The question addressed here is what pressure gives ZnAg2SnS4 (I-42m) a minimum direct gap of 1.51 eV, to within 0.01 eV. Each step is a calculation with HSE06, carried out in VASP 6.6.1. The available settings are limited to 0, 1.5, 3, 4.5 and 6 GPa.

At 0 GPa, the starting point, the result is 1.44 eV. An undershoot at the very first run, which used the outermost setting, leaves a single direction open. Moving one step in that direction, to 1.5 GPa, gives 1.48 eV. Drawing a straight line through the last two results puts the target near 2.6 GPa. At 3 GPa, the nearest setting available, the value is 1.51 eV. The result falls within the tolerance, which completes the search.